**Screening of films with (100) faces for a set ionisation energy**

This search looks among 11 films with (100) faces for an ionisation energy of 6.51 eV, within 0.10 eV, calculating one candidate at a time with LDA in VASP 6.6.1. All calculations start from structures relaxed with PBEsol. From earlier calculations, the band gap is known for every candidate:

| candidate | crystal structure | film | band gap (eV) |
|---|---|---|---|
| La2AlGaO6(100) | I4/m | 10.8 Å | 3.24 |
| ZrTiO4(100) | C2/m | 18.2 Å | 2.96 |
| Si5Ge(100) | Imm2 | 5.8 Å, H-capped | 1.36 |
| Pb5Te2Se3(100) | C2/m | 19.1 Å | 0.59 |
| BaCdAsF(100) | P4/nmm | 8.8 Å | 0.90 |
| HfO2(100) | P4_2/nmc | 8.9 Å | 3.20 |
| MgTa2O6(100) | P4_2/mnm | 7.1 Å | 3.10 |
| GeSn2C(100) | Pmn2_1 | 7.8 Å | 0.28 |
| Na2CdSnTe4(100) | I-42m | 12.3 Å | 0.74 |
| RbLiSe(100) | P4/nmm | 11.4 Å | 1.94 |
| Li2SnO3(100) | Cmc2_1 | 15.1 Å | 2.16 |

The choice is guided by earlier results for films with (100) faces: those with a larger band gap mostly have a higher ionisation energy. Starting with Na2CdSnTe4(100), the ionisation energy comes out as 5.68 eV. Si5Ge(100) follows, as its band gap of 1.36 eV is larger and the last result was too low. The result is 4.93 eV. Contrary to the rule of thumb, the value for Si5Ge(100) is further from the target, so more than band gap matters. The search proceeds. Since the result is too low, ZrTiO4(100) is chosen for its larger band gap (2.96 eV). It gives 7.67 eV. Drawing a straight line through the last two results points to a band gap of about 2.28 eV. Li2SnO3(100), with 2.16 eV, is nearest among those left and gives 6.51 eV. Here the result falls within the tolerance, identifying this crystal as the one looked for.